We want the mean nearest-neighbour distance of Co9CuAg2 (Pm) at 2.66 Å, within 0.01 Å. Calculations with PBEsol in the unnamed code tell us which share of Co replaced by Ir achieves this. We restrict the search to 0, 11.1, 66.7, 77.8 and 100 %, since these are the only settings at which a run is possible.

We begin at 77.8 %, which gives 2.59 Å.

Too low. With only one run we lack a direction, so we calculate at 66.7 % and find 2.56 Å.

The last step goes the wrong way, so we try 100 %, on the other side. It gives 2.66 Å.

This result meets the target within the tolerance, and the search ends.

All runs from the steps above appear below, listed in the order we made them.

| share replaced (%) | mean nearest-neighbour distance (Å) |
|---|---|
| 77.8 | 2.59 |
| 66.7 | 2.56 |
| 100 | 2.66 |